This search covers 12 crystals that contain tellurium. The goal is a longitudinal speed of sound of 3.4 km/s within 0.1 km/s, and candidates are calculated one after another using PBEsol in GPAW. Earlier calculations give the following values of volume per atom for the candidates:

```
candidate	structure	volume per atom (Å³)
MgZnCdTe3	P3m1	31.600
CsLiTe	P4/nmm	33.996
BaSrTe2O6	Pm	17.195
ScTe	NiAs type	24.428
Ge4TeSeS2	Cm	21.741
ZnTeO4	F-43m	25.994
ZnCdHg2Te4	I-42m	32.506
Zn4Te3Se	P-43m	26.334
Cd3HgTe3S	Pm	31.591
MgHg2Te2S	P3m1	30.752
ZnCdTe2	I-42d	30.641
Zn2CdTe2Se	I-4m2	27.752
```

Among crystals that contain tellurium, a larger volume per atom has mostly gone with a lower longitudinal speed of sound in earlier results, and this guides which candidate to try next.

We start with MgHg2Te2S. It gives 3.1 km/s.

That is below the target, so the next candidate should have a smaller volume per atom: Zn2CdTe2Se, whose volume per atom is 27.752 Å³. It gives 3.7 km/s.

The last two results, joined by a straight line, indicate a volume per atom of about 29.252 Å³. The next candidate is therefore ZnCdTe2, whose volume per atom of 30.641 Å³ is closest, and the calculation gives 3.5 km/s.

This crystal falls within the tolerance of the target, so the search ends with it.